I want the biaxial strain in the (0001) plane at which the minimum direct gap of WMoSe4 (P-6m2) reaches 1.80 eV, within 0.02 eV. I calculate it with GLLB-SC in GPAW 26.7.0. Before computing the values, I relaxed the structures with PBE+D3(BJ). I have no settings other than -1.2, 0, +1.2 and +2.4 % to work with.

Starting point 0 %. Result: 1.65 eV. The value is too low, and one run gives no direction. Second run at +2.4 %: 1.33 eV. From a straight line through the last two runs: about -1.1 %. Next run at -1.2 %, the closest I can use. Result: 1.80 eV. That meets the target: -1.2 %, with 1.80 eV.

The table lists every run so far, in the order of execution.

<table>
<tr><th>strain (%)</th><th>minimum direct gap (eV)</th></tr>
<tr><td>0</td><td>1.65</td></tr>
<tr><td>2.4</td><td>1.33</td></tr>
<tr><td>-1.2</td><td>1.80</td></tr>
</table>